## Biaxial strain in the (001) plane and the density of HfGeN2O (Cc)

Using PET-MAD-S 1.6+D3(BJ) in UPET, I searched for the biaxial strain in the (001) plane at which HfGeN2O (Cc) has a density of 5.872 g/cm³, within 0.008 g/cm³. The answer has to come from runs at -1.5, -1, -0.5 and 0 %, as I cannot run at any other setting.

A first calculation at 0 % gives 5.846 g/cm³.

The current value is too low. From physics, stretching a crystal usually lowers its density. The next setting is therefore -0.5 %, and there the value is 5.888 g/cm³.

No available setting meets the target. The results for the neighbouring settings -0.5 % and 0 % enclose 5.872 g/cm³, yet both fall outside the tolerance. I list -0.5 % as the closest, with 5.888 g/cm³, and linear interpolation between the two gives about -0.31 %.